Among 10 films with (110) faces, one with an ionisation energy of 5.471 eV, within 0.070 eV, is sought. Calculations with HSE03 in VASP 6.6.1 are run one candidate at a time. The crystal structures were relaxed beforehand with another method, r2SCAN.

The band gap of every candidate is known from earlier calculations. We list them below.

| candidate | crystal structure | film | band gap (eV) |
|---|---|---|---|
| ZrSnS4(110) | Imma | 5.1 Å | 2.0 |
| GaCuTe2(110) | I-42d | 4.2 Å | 1.9 |
| InSb(110) | zinc blende | 6.9 Å | 0.6 |
| ZrCoBi(110) | half-Heusler | 4.4 Å | 0.6 |
| Ga3AsN2(110) | Cmc2_1 | 10.3 Å | 1.9 |
| ZnO(110) | rock salt | 6.0 Å | 1.3 |
| ZnSnSb2(110) | I-42d | 8.9 Å | 0.4 |
| BAs(110) | zinc blende | 11.8 Å | 0.7 |
| BSb(110) | zinc blende | 9.2 Å | 0.7 |
| TlPbI3(110) | Cmcm | 4.4 Å | 2.2 |

We choose candidates using a trend in earlier results for films with (110) faces. In these, the ionisation energy is mostly higher when the band gap is larger. We start with ZrSnS4(110), which gives 6.517 eV. The result is above the target. The next choice is ZnO(110), with a smaller band gap of 1.3 eV. It gives 6.006 eV. The value exceeds the target. BAs(110), whose band gap is smaller at 0.7 eV, is calculated next. It gives 5.461 eV. The result is close enough to the target of 5.471 eV. This crystal is the answer, found after three runs.